## Screening crystals that contain indium for a specified Fermi velocity

Among 14 crystals that contain indium, a Fermi velocity of 3.92 ×10⁵ m/s, within 0.30 ×10⁵ m/s, is sought. Each candidate is calculated in turn with PBE+D3(BJ) in CP2K. Geometries come from a prior relaxation with PBEsol. The candidates and their known mean atomic mass are as follows.

```
candidate     structure  mean atomic mass (u)
AlInAs2           P-6m2                  72.9
InCuSeS             R3m                  72.3
GaInBi2           P-4m2                 150.6
SrIn2Ag          P4/mmm                 106.3
LuInCu2         Heusler                 104.2
LiInAg2         Heusler                  84.4
AlInP2            P-6m2                  50.9
In2AsN             P3m1                  79.6
LaGaIn            P-6m2                 107.8
InAgSeS             R3m                  83.4
In2Au      antifluorite                 142.2
InAlSb2           P-6m2                  96.3
InCuAg2           I-4m2                  98.5
InAuSeS             R3m                 105.7
```

Among crystals that contain indium, those with a higher mean atomic mass have mostly had a higher Fermi velocity in earlier results, and the search uses this.

The search starts with LaGaIn, which gives 5.50 ×10⁵ m/s. This is too high, so the next candidate has a lower mean atomic mass: InAlSb2, with 96.3 u. It gives 5.76 ×10⁵ m/s. The result for InAlSb2 moved away from the target, against the rule of thumb, so mean atomic mass is not all that counts. We are above the target, so we move to a lower mean atomic mass and take In2AsN (79.6 u). The result is 3.90 ×10⁵ m/s. That is close enough to the target, and this crystal is the one looked for.